Selecting from crystals of space group P-3m1 that contain iodine by density

Of 13 crystals of space group P-3m1 that contain iodine, the aim was to identify one with a density of 5.449 g/cm³, to within 0.200 g/cm³. The density was obtained with PBE in the unnamed plane-wave code, candidate by candidate.

The table below gives the mean atomic mass of every candidate, which was known beforehand.

| candidate | mean atomic mass (u) |
|---|---|
| Au2I3 | 154.93 |
| Ag2I3 | 119.29 |
| Tl3ICl2 | 135.16 |
| NaAg2I3 | 103.24 |
| As2I3 | 106.11 |
| KI | 83.00 |
| Sc3I2 | 77.73 |
| Tl3I2 | 173.39 |
| Sn3I2 | 121.99 |
| Hf2I3 | 147.54 |
| Sr2I | 100.71 |
| B6I | 27.39 |
| Ta3Bi2I3 | 167.69 |

In selecting candidates, I relied on the trend found earlier for crystals of space group P-3m1 that contain iodine: those with a higher mean atomic mass mostly showed a higher density. For the first candidate, Hf2I3, the calculation gave a density of 7.235 g/cm³. Since the result was too high, the next candidate was chosen with a lower mean atomic mass. This was As2I3 (106.11 u), which gave 4.854 g/cm³. A straight line through the last two results placed the target at a mean atomic mass of about 116.46 u. Of the remaining candidates, Ag2I3 came nearest, with 119.29 u, and gave 6.011 g/cm³. The search ended without a match. Based on the results and the rule that guided the search, the wanted crystal should have had a mean atomic mass between 106.11 u and 119.29 u, but none of the untried candidates fell in that range. The closest result was that of Ag2I3, at 6.011 g/cm³.